### Selecting among films that contain caesium by their ionisation energies

I ask which of 11 films that contain caesium has an ionisation energy of 2.7 eV, within 0.2 eV, and calculate the ionisation energy one candidate at a time with HSE06@PBE in GPAW. Before these calculations, I relaxed the crystal structures with a different method, PBEsol.

The table gives the band gap of every candidate, as obtained in earlier calculations.

| candidate | crystal structure | film | band gap (eV) |
|---|---|---|---|
| CsRbO2(100) | Imm2 | 8.4 Å | 2.40 |
| CsBr(110) | CsCl type | 6.0 Å | 5.03 |
| CsSrBr3(001) | Pnma | 8.1 Å | 5.30 |
| CsCl(001) | rock salt | 3.5 Å | 5.61 |
| Cs2HF(11-20) | R-3m | 6.5 Å | 3.14 |
| CsInTe3(010) | P2_1/c | 6.6 Å | 2.42 |
| CsBiF6(11-20) | – | 8 Å, F at the surface | 5.57 |
| CsKCl2(110) | – | 9 Å, Cs at the surface | 5.07 |
| Cs2PtC2(11-20) | P-3m1 | 11.2 Å | 1.68 |
| Cs2BrCl(11-20) | R-3m | 10.0 Å | 5.10 |
| Cs2NaBr3(11-20) | P-3m1 | 7.1 Å | 4.74 |

For films that contain caesium, earlier results indicate that the ionisation energy is mostly higher where the band gap is larger. This guides my choice. I begin with Cs2HF(11-20) and find an ionisation energy of 3.9 eV. Since the value is too high, the next candidate should have a smaller band gap. I take CsRbO2(100) (2.40 eV), which yields 3.2 eV. A straight line through the last two results puts the target at a band gap of about 1.87 eV. Of the remaining candidates, Cs2PtC2(11-20) (1.68 eV) comes closest and gives 2.7 eV. The value agrees with 2.7 eV within the tolerance, so this crystal is the answer to the search.